### Matching a wanted mean nearest-neighbour distance within crystals of space group P2/m

This section describes a search over 8 crystals of space group P2/m. The target is a mean nearest-neighbour distance of 2.682 Å, with a tolerance of 0.040 Å, and each mean nearest-neighbour distance is computed with PW91 in VASP, one candidate at a time. We start from the known mean atomic mass of each candidate, listed here.

```
candidate  mean atomic mass (u)
TiSi3O8                    21.7
Si3GeO8                    23.7
Cd4Te2SeS                 102.0
SiGe3O8                    31.2
Pb4Te2SeS                 149.4
ZrSi3O8                    25.3
ZrW2Mo                    138.7
Si3SnO8                    27.6
```

In crystals of space group P2/m, as earlier results show, the mean nearest-neighbour distance is mostly larger when the mean atomic mass is higher. This served as our guide in the search.

For Si3GeO8, the first candidate, the calculated mean nearest-neighbour distance is 1.803 Å. The result is below the target. We therefore pick Cd4Te2SeS, whose mean atomic mass is higher at 102.0 u, and obtain 2.889 Å. The result is above the target. We therefore pick SiGe3O8, whose mean atomic mass is lower at 31.2 u, and obtain 1.860 Å. It is worth recording how this search ended. The runs completed so far, read alongside the search rule, indicate that the crystal we are looking for should have a mean atomic mass between 31.2 u and 102.0 u. None of the remaining candidates lies in that window, so the search closes without a result. Of the crystals computed, Cd4Te2SeS came closest, with 2.889 Å.